Selecting from crystals of two elements by density of states near the Fermi level

Which of 11 crystals of two elements has a density of states near the Fermi level of 1.302 states/eV per atom, within 0.050 states/eV per atom? We calculate the density of states near the Fermi level one candidate at a time with BLYP in SIESTA 5.4.2.

From earlier calculations we already know the volume per atom of every candidate. The table collects these values.

```
candidate   structure  volume per atom (Å³)
Be5Au           F-43m                 9.432
TaIr3      Cu3Au type                15.709
Zr2Rh          I4/mcm                20.745
Hf2Rh          I4/mcm                20.316
YCu         CsCl type                21.292
NbMo             Cmmm                17.524
HfB2           P6/mmm                10.318
Ta3Ga           Pm-3n                18.082
MgZn             Pmma                17.957
Nb3Ga           Pm-3n                18.170
Ta2Ag       CdI2 type                18.900
```

To choose candidates, we use a trend from earlier results: among crystals of two elements, a larger volume per atom mostly comes with a higher density of states near the Fermi level.

We start with HfB2, which gives 0.104 states/eV per atom. Too low, so we turn to a larger volume per atom and pick Ta2Ag (18.900 Å³). The result is 0.731 states/eV per atom. We need a larger volume per atom and take Zr2Rh, with 20.745 Å³. It returns 1.479 states/eV per atom. A straight line through the last two results places the target at a volume per atom of about 20.308 Å³. Among the remaining candidates, Hf2Rh comes nearest, with 20.316 Å³, and gives 1.295 states/eV per atom. The result satisfies the target 1.302 states/eV per atom, so the search ends here. It takes four runs.